**Setting the biaxial strain in the (0001) plane to get the target volume per atom for Zr2Hf3N5 (R-3m)**

To see where the volume per atom of Zr2Hf3N5 (R-3m) comes to 11.415 Å³ within 0.010 Å³, I varied the biaxial strain in the (0001) plane and calculated each case with PBEsol in VASP. I can't choose the setting freely. The runs can be done at -2.25, -1.5, -0.75 and 0 % and at no other values.

I started at 0 % and got 11.521 Å³.

The last result was too high, and since stretching a crystal usually gives it more volume, -0.75 % was the sensible next setting. That run gave 11.422 Å³.

This is close enough to 11.415 Å³, and the search ended with that run.